# Finding a match for a given effective electron mass in crystals of four elements

There are 11 crystals of four elements. We need one with an effective electron mass of 0.206 mₑ within 0.020 mₑ. Each candidate is run separately with r2SCAN in the unnamed plane-wave code. The table lists the band gap for each candidate, from earlier calculations.

\begin{tabular}{lrr}
\hline
candidate & structure & band gap (eV) \\
\hline
Sc3AgAs2Se2 & P-4m2 & 1.347 \\
Mg2Cd2TeS3 & R3m & 0.780 \\
AlGa2In2As5 & I-4m2 & 0.751 \\
Na2La2Ti3O10 & I4/mmm & 2.589 \\
AlGaIn2O6 & R3 & 2.821 \\
AlGa4P4N & R3m & 0.602 \\
CsRbPb2I6 & Pmn2\_1 & 2.853 \\
Li2Al2Te3Se & C2 & 2.811 \\
Y2ScInN4 & R-3m & 1.213 \\
MgCd5Te4Se2 & P3m1 & 0.914 \\
Lu5Y2GaN8 & P4/mmm & 0.508 \\
\hline
\end{tabular}

For crystals of four elements, earlier results show a trend: those with a larger band gap mostly have a larger effective electron mass. The search uses this. AlGa2In2As5 is calculated first and gives 0.053 mₑ. Below target. Next candidate: Sc3AgAs2Se2, whose band gap is larger at 1.347 eV. Result: 1.429 mₑ. A linear estimate puts the target at about 0.817 eV in band gap. The nearest candidate left is Mg2Cd2TeS3, with 0.780 eV. Result: 0.192 mₑ. The target was 0.206 mₑ. This crystal meets it, so the search stops.